Using PET-OMat-S in UPET, I looked for the strain along [0001] under uniaxial stress at which the transverse strain of Ge3Sn (P6_3mc) equals -0.493 % to within 0.050 %. Only the following settings could be computed: -3, -1.5, +1.5 and +3 %.

I began with -3 %, which gives 0.564 %. So far the value was too high. It is well established that a crystal that is stretched in one direction usually shrinks across it, so the next setting to try was -1.5 %, and it gave 0.293 %.

Fitting a straight line to the last two runs points to about +2.9 %. The nearest setting, +3 %, gives -0.504 %. This falls within the tolerance, and I stopped there.